At what biaxial strain in its plane does the ionisation energy of SnSe (single layer) reach 4.620 eV, within 0.040 eV? Calculations with LDA in CP2K 2026.2 answer this. Only 0, +1.5, +3 and +6 % are open to calculation.

The first setting tried is 0 %. It yields 4.410 eV. The value from the first run is too low. That run used an extreme setting, so every remaining setting lies on one side. We try +1.5 % next and get 4.642 eV. That is within the tolerance, so no further run is needed. Total: two runs.